## Matching a target maximum zone-centre phonon frequency without LO shift of MgCl2 (single layer) through adjustment of the biaxial strain in its plane

For MgCl2 (single layer), the biaxial strain in its plane is to be found at which the maximum zone-centre phonon frequency without LO shift equals 384.3 cm⁻¹ within 0.8 cm⁻¹. To this end, a series of calculations is performed in UPET 0.3.1 with PET-MAD-S 1.6. Runs were possible at -0.5, 0, +0.5 and +1 % only, and the discussion below is confined to these settings.

The first calculation, at 0 %, gives 389.6 cm⁻¹. As the value exceeds the target and the direction of change is not yet known, a second run is carried out at -0.5 %. It gives 393.5 cm⁻¹.

Linear estimation from the two latest runs suggests a setting of about +0.68 %. The nearest available choice, +0.5 %, is calculated next and yields 385.7 cm⁻¹. The previous step brought the value closer to the target without reaching it. Continuing in the same direction, a run at +1 % yields 381.9 cm⁻¹. The results for the adjacent settings +0.5 % and +1 % bracket the target of 384.3 cm⁻¹, and no setting lies between them. Since neither result is within the tolerance, the search concludes without success. The best available setting is +0.5 %, which gives 385.7 cm⁻¹, while linear interpolation places the target at about +0.68 %.